Matching a target substitution energy within silicon-doped crystals

I search 9 silicon-doped crystals for a substitution energy of 1.05 eV, within 0.07 eV, calculating each candidate in turn with PBE+D3(BJ) in VASP.

For each candidate, the change in volume per atom from earlier calculations is:

```
candidate,crystal structure,defect,change in volume (%)
Al2GaB3P3N3,P-62m,"Si-doped, cell of 36 atoms",-3.7
Ga3InS4,P3m1,"Si-doped, cell of 32 atoms",-0.7
SbPO4,P2_1/m,"Si-doped, cell of 24 atoms",-1.4
GaInSe2,P-6m2,"Si-doped, cell of 32 atoms",0.0
GaInS2,R3m,"Si-doped, cell of 28 atoms",-0.1
Pd3P2S8,P-3m1,"Si-doped, cell of 26 atoms",-2.2
B3PN2,R32,"Si-doped, cell of 36 atoms",4.4
Ga4Te2SeS,P3m1,"Si-doped, cell of 32 atoms",-0.4
Se,P3_121,"Si-doped, cell of 27 atoms",-3.4
```

The choice follows what earlier results show for silicon-doped crystals, namely that the substitution energy tends to rise with the change in volume per atom.

The search begins with Si-doped Al2GaB3P3N3. Its substitution energy is −0.18 eV.

Since this falls short, the next candidate should have a larger change in volume per atom. I choose Si-doped Ga3InS4, at −0.7 %, and get 1.63 eV.

A straight line through the last two results puts the target at a change in volume per atom of about −1.7 %. Of the candidates left, Si-doped SbPO4 comes nearest, with −1.4 %, and it gives 0.70 eV.

No untried candidate has a change in volume per atom in the window from −1.4 % to −0.7 %, which is where the results and the search rule point. I therefore end the search after three runs. The nearest value came from Si-doped SbPO4: 0.70 eV.